### A screen of crystals that contain gold for a chosen basal-plane Drude plasma energy

We search 10 crystals that contain gold for one with a basal-plane Drude plasma energy of 8.693 eV, within 0.100 eV, computing candidates one by one with r2SCAN in the unnamed plane-wave code.

The table below lists the Fermi velocity for each candidate, as known from earlier calculations.

```
candidate         mean Fermi velocity (×10⁵ m/s)
AuPd3 (I4/mmm)                              2.43
InCu2Au (P4/mmm)                           12.05
Ag2AuSn (P-6m2)                            12.09
Ag2Au (R-3m)                               13.51
TaAu (P4/nmm)                               3.01
NiAuSnSb (P3m1)                             7.35
TaAu3 (P4/mmm)                              6.79
Cu3Au (I4/mmm)                             10.81
Ag2AuSn (P3m1)                             11.13
AgAuSn2 (P-3m1)                            10.54
```

For crystals that contain gold, earlier results mostly pair a higher Fermi velocity with a higher basal-plane Drude plasma energy. Candidates are picked with this in mind.

Starting from TaAu, the calculated basal-plane Drude plasma energy is 5.228 eV.

With the result too low, we turn to Ag2AuSn (P-6m2), which has a higher Fermi velocity (12.09 ×10⁵ m/s). Result: 8.859 eV.

A straight line through the last two results puts the target at a Fermi velocity of about 11.67 ×10⁵ m/s. Of the candidates left, InCu2Au comes nearest with 12.05 ×10⁵ m/s, and it gives 8.727 eV.

This crystal is the one sought, so the search ends after three runs.